# Share of Si replaced by Ge required for a chosen band gap in SiC (single layer)

Using VASP at the revTPSS level, we searched for the share of Si replaced by Ge giving SiC (single layer) a band gap of 2.30 eV, within 0.02 eV. Relaxation of the structures had been done with PBE ahead of these runs. The settings open to us are limited to 0, 25, 50, 75 and 100 %.

The first run, at 25 %, gives 2.49 eV. The value lies above the target, so a second point at 50 % was calculated to fix the direction. It gives 2.41 eV. Linearly, the target should lie near 84 %. The closest setting available is 75 %, and it gives 2.30 eV. That falls within the tolerance, which ends the search after three runs.